## Finding the pressure that gives CoSi (P2_13) a chosen volume per atom

We look for the pressure that brings the volume per atom of CoSi (P2_13) to 9.97 Å³ within 0.03 Å³, using PET-MAD-S 1.6 in UPET 0.3.1. Only 0, 4, 8 and 12 GPa are available as settings for the runs.

The first run, at 0 GPa, gives 10.49 Å³. The current result is too high. We use the fact that pressure lowers the volume per atom and choose 4 GPa as the next setting. This run gives 10.30 Å³. The linear estimate from the last two runs points to about 10.9 GPa. We run at 12 GPa, the closest available setting, and obtain 9.98 Å³. This matches the target 9.97 Å³ within the tolerance, so no further run is needed. The search uses three runs.

All runs from the steps above appear below, in the order of calculation.

```
pressure (GPa)	volume per atom (Å³)
0	10.49
4	10.30
12	9.98
```